Calculations with MACE at the MACE-MPA-0 level were used to find the biaxial strain in the (001) plane for which the density of TiTaO4 (I-4m2) lies within 0.004 g/cm³ of 6.396 g/cm³. Only a fixed set of settings could be run, namely -0.8, 0, +0.8 and +1.6 %.

My first calculation was made at 0 % and gave 6.462 g/cm³.
The last result was too high, and because stretching a crystal usually lowers its density, the following run used +0.8 %. It returned 6.432 g/cm³.
According to a linear estimate, the target lies at about +1.76 %. The run at +1.6 %, as close to this as the settings allow, gave 6.396 g/cm³.
The result meets the target of 6.396 g/cm³ within the tolerance, which ended the search after three runs.